For MoN (NiAs type), we look for the biaxial strain in the (0001) plane giving a mean nearest-neighbour distance of 2.1706 Å, accepting results within 0.0008 Å. The calculations use PBEsol in VASP 6.6.1. Only the settings 0, +0.75, +1.5 and +2.25 % are available for runs in this workflow.

A first calculation at 0 % returns 2.1594 Å. Because stretching a crystal usually moves its atoms apart and the current value is too low, the workflow selects +0.75 % as the next setting. It returns 2.1646 Å. A straight line through the last two runs reaches the target at about +1.62 %. The nearest available setting is +1.5 %, which gives 2.1702 Å. As this falls within the tolerance, the search is complete after three runs.

All runs from this workflow are summarised in the following table, in order of execution.

| strain (%) | mean nearest-neighbour distance (Å) |
|---|---|
| 0 | 2.1594 |
| 0.75 | 2.1646 |
| 1.5 | 2.1702 |